Task for CdGeAs2 (I-42d): tune the thickness of a film with (110) faces until the surface energy hits 0.486 J/m², within 0.005 J/m². All runs use r2SCAN in the unnamed code. The setup allows runs at 4.2, 8.4, 12.6 and 16.8 Å and at no other settings.

We start at 16.8 Å and get 0.588 J/m². Since the first run already uses an extreme setting and its value is too high, the search can only move one way. 12.6 Å is next and gives 0.580 J/m².

The trend is right but the step too small. We push on to 8.4 Å and obtain 0.575 J/m². Still short of the target after a step in the right direction. A run further on, at 4.2 Å, gives 0.486 J/m². That lies close enough to 0.486 J/m², and the search ends after four runs.